The goal is to find, among 9 crystals of the NiAs type, a crystal whose Debye temperature is 441.12 K to within 20.00 K. The Debye temperature was computed with PBEsol in the unnamed code, candidate by candidate.

Earlier calculations give the following mean nearest-neighbour distance for the candidates:

| candidate | mean nearest-neighbour distance (Å) |
|---|---|
| ThSi | 3.01 |
| MoP | 2.44 |
| WN | 2.17 |
| ZrSi | 2.73 |
| BaO | 2.71 |
| AuSi | 2.62 |
| SiPb | 2.91 |
| NbC | 2.22 |
| NbCu | 2.45 |

What helps here is that, in earlier results for crystals of the NiAs type, a larger mean nearest-neighbour distance has mostly come with a lower Debye temperature. So the mean nearest-neighbour distance can guide which one to check. The first candidate is SiPb, and its Debye temperature comes out at 176.09 K. That's below the target. Next is MoP, whose mean nearest-neighbour distance is smaller at 2.44 Å, and it gives 620.88 K. Drawing a straight line through the previous two points, the target should be near a mean nearest-neighbour distance of 2.63 Å. The nearest remaining candidate is AuSi, at 2.62 Å, which gives 183.40 K. A straight line through the last two results puts the target at a mean nearest-neighbour distance of about 2.51 Å. Of the candidates left, NbCu is closest (2.45 Å), and it gives 280.10 K. After four runs, I have to report that the search came up empty. The results and the search rule both point to a mean nearest-neighbour distance somewhere between 2.44 Å and 2.45 Å, and there's no untried candidate in that interval. NbCu's value of 280.10 K was the nearest we got.